## A target maximum zone-centre phonon frequency without LO shift among crystals of three elements

Using UPET 0.3.1 with PET-OMAD-S, we calculate the maximum zone-centre phonon frequency without LO shift of 12 crystals of three elements one at a time until one comes within 30 cm⁻¹ of 654 cm⁻¹. From earlier calculations, we have the following values of mean nearest-neighbour distance for the candidates.

| candidate | structure | mean nearest-neighbour distance (Å) |
|---|---|---|
| Hf2TaC3 | C2/m | 2.2493 |
| AlMoN2 | R-3m | 2.0395 |
| NaAgTe | P4/nmm | 2.9808 |
| WSiO5 | Pm | 1.7363 |
| CaSn2Sb2 | P-3m1 | 3.0530 |
| SiGePb2 | C2/m | 2.5538 |
| TiSiO4 | P-6m2 | 1.6656 |
| Ta2NbC3 | Immm | 2.2114 |
| LiMg2Pt | P6_3/mmc | 2.6496 |
| GeSn3C2 | I-4m2 | 2.2834 |
| KBrO3 | R3m | 1.9172 |
| CdSnS2 | P4/mmm | 2.7731 |

For crystals of three elements, a larger mean nearest-neighbour distance has mostly gone along with a lower maximum zone-centre phonon frequency without LO shift in earlier results. That trend guides which candidate to try. First up is SiGePb2, which gives 405 cm⁻¹. The last result is too low, which points to a crystal with a smaller mean nearest-neighbour distance. For Ta2NbC3, with 2.2114 Å, we get 652 cm⁻¹. So this crystal is the one sought, found in two runs.